Calculations with r2SCAN+D3(BJ) in the unnamed code were used to find at which strain along [11-20] under uniaxial stress the volume per atom of GaSe (R3m) came to 24.64 Å³, within 0.02 Å³. No runs were possible at settings other than -0.8, 0, +0.8 and +1.6 %.

At 0 %, the first result was 24.53 Å³. The value so far was too low. Since stretching a crystal usually gives it more volume, the next run used +1.6 %, which gave 24.73 Å³. The straight line through the two latest points met the target at about +0.88 %. At +0.8 %, the nearest available setting, the result was 24.63 Å³. This met the target within the tolerance. In all, three runs were made.

The table below lists all runs described above, in the order in which they were made.

```
strain (%)  volume per atom (Å³)
0                          24.53
1.6                        24.73
0.8                        24.63
```